Among 11 crystals of three elements, the task is to find a crystal whose density is 3.7 g/cm³ to within 0.2 g/cm³. The density is calculated with SCAN, in VASP, candidate by candidate.

Each candidate's mean atomic mass is known in advance:

\begin{tabular}{lrr}
\hline
candidate & structure & mean atomic mass (u) \\
\hline
Zr2AlSb3 & P-4m2 & 96 \\
TiWO5 & I4mm & 45 \\
AuIrGe2 & Pmn2\_1 & 134 \\
MgZnTe2 & P3m1 & 86 \\
Si2GeSn & P-4m2 & 62 \\
MgZnTe2 & P-4m2 & 86 \\
Mg2TeSe & R3m & 64 \\
Mg2TeS & P3m1 & 52 \\
Al3As2N & P3m1 & 41 \\
SiH2Se & P4/mmm & 27 \\
Ta4Ge3C & P-43m & 119 \\
\hline
\end{tabular}

Among crystals of three elements, a higher mean atomic mass has mostly gone with a higher density in earlier results. The choice follows this.

The first candidate is MgZnTe2 (P3m1), with a density of 4.6 g/cm³. The last result is too high, so a crystal with a lower mean atomic mass comes next: Mg2TeSe, at 64 u. It gives 3.6 g/cm³. The result is close enough to the target, and the search among crystals stops here.